From 11 point defects in crystals that contain magnesium, a crystal with a maximum gap near the Fermi level of 0.405 eV, within 0.090 eV, was sought. Each candidate was calculated individually with PBE in Quantum ESPRESSO. The change in volume per atom of each candidate, known from earlier calculations, is listed below.

| candidate | crystal structure | defect | change in volume (%) |
|---|---|---|---|
| MgO | rock salt | 12.5% Bi | 15.317 |
| MgZn3O4 | P-43m | 8.33% Cu | −0.300 |
| MgCdTe2 | P3m1 | Br-doped, cell of 36 atoms | 1.035 |
| MgO2 | Pa-3 | 12.5% Cl | 13.823 |
| MgZnGeO4 | Imma | Au-doped, cell of 28 atoms | 3.442 |
| MgZn2O3 | P3m1 | Cu-doped, cell of 36 atoms | −0.020 |
| Mg2Zr3O8 | P6_3mc | Bi-doped, cell of 26 atoms | 1.956 |
| MgZn4O5 | Cm | Al-doped, cell of 30 atoms | −0.191 |
| Mg4Zn3O7 | R3m | 11.1% Ga | 1.418 |
| MgSiO3 | Imm2 | Al-doped, cell of 30 atoms | 1.759 |
| MgZnO2 | R3m | Ni-doped, cell of 28 atoms | −0.234 |

Earlier results for point defects in crystals that contain magnesium showed that those with a larger change in volume per atom mostly had a larger maximum gap near the Fermi level. This guided the choice of candidates.

For Br-doped MgCdTe2, the first crystal calculated, the result was 1.161 eV.

Since the value exceeded the target, the next candidate had a smaller change in volume per atom. This was MgZn3O4 with 8.33% Cu (−0.300 %), which gave 0.433 eV.

This matched the target of 0.405 eV within the tolerance, so this crystal was the one being looked for.